The aim was to find, among 15 crystals that contain nitrogen, a crystal with a longitudinal speed of sound of 7.183 km/s within 0.090 km/s. Calculations used PET-OMat-S in UPET, one candidate after another.

Below, the candidates are listed with their known mean atomic mass.

| candidate | structure | mean atomic mass (u) |
|---|---|---|
| Ta2Nb2CN3 | P3m1 | 75.22 |
| HfTiNbN3 | Imm2 | 60.21 |
| Ga2InN3 | P-3m1 | 49.38 |
| Si4GePbN8 | Pm | 36.02 |
| ZrHf3Ti2N6 | Pm | 67.21 |
| Zr5C2N3 | R-3m | 52.22 |
| ZrVN2 | P4/mmm | 42.55 |
| SrZrN2 | R-3m | 51.71 |
| AlB3PN3 | Cm | 16.55 |
| HfVCN | R3m | 63.86 |
| ZrHfTiN3 | P3m1 | 59.93 |
| Ga3InN4 | P3m1 | 47.50 |
| Y2ScGaN4 | R-3m | 43.56 |
| Hf3V2CN4 | R-3m | 70.54 |
| Ti4MoCN4 | R3m | 35.55 |

The choice of candidates followed a trend from earlier results for crystals that contain nitrogen. In these, the longitudinal speed of sound mostly falls as the mean atomic mass rises.

1. The first candidate is ZrHf3Ti2N6. Its longitudinal speed of sound is 6.580 km/s.
2. To raise the result, we chose ZrHfTiN3, whose mean atomic mass is lower (59.93 u). This gives 6.986 km/s.
3. The value is too low. The next candidate, SrZrN2, has a lower mean atomic mass of 51.71 u and gives 6.962 km/s.
4. SrZrN2 does not follow the rule of thumb, since its result lies further from the target. The mean atomic mass is not the only factor. To raise the result, we chose Ga3InN4, whose mean atomic mass is lower (47.50 u). This gives 6.521 km/s.
5. For Ga3InN4, the value went the wrong way. The mean atomic mass alone does not decide the result. To raise the result, we chose Si4GePbN8, whose mean atomic mass is lower (36.02 u). This gives 7.148 km/s.

The result is within the tolerance, so the search ends with this crystal after five runs.